Aim: among 16 crystals of space group P3m1, find one with a maximum zone-centre phonon frequency without LO shift of 706.2 cm⁻¹, within 20.0 cm⁻¹. Candidates are calculated one by one with PET-OMAD-S in UPET.

The table lists the mean nearest-neighbour distance of each candidate, as known from earlier calculations.

```
candidate    mean nearest-neighbour distance (Å)
Ga3Bi2Sb                                  2.6913
ScInAsN                                   2.2745
Al4SbAs3                                  2.4861
ZnHg3Se4                                  2.5727
WSiC2                                     1.9242
BeCd2SeS2                                 2.3307
Al2SbAs                                   2.5198
MgBeCdS3                                  2.2845
TaNbC                                     2.1782
TaNbGe                                    2.6080
Li2Ga2InAs                                2.7015
TaNbSi                                    2.5184
TiTaW2N4                                  1.9485
AlGa2Sb2As                                2.5519
Cd2Hg2SeS3                                2.5465
Al2GaIn3As6                               2.5202
```

For crystals of space group P3m1, earlier results suggest that the maximum zone-centre phonon frequency without LO shift is mostly lower where the mean nearest-neighbour distance is larger, so the choice follows the mean nearest-neighbour distance. The search starts with ScInAsN, which gives 460.4 cm⁻¹. Since the result falls short of the target, the next candidate is chosen with a smaller mean nearest-neighbour distance. This is TiTaW2N4, with a mean nearest-neighbour distance of 1.9485 Å, and its calculation yields 711.5 cm⁻¹. With this result the search has found its crystal, after two runs.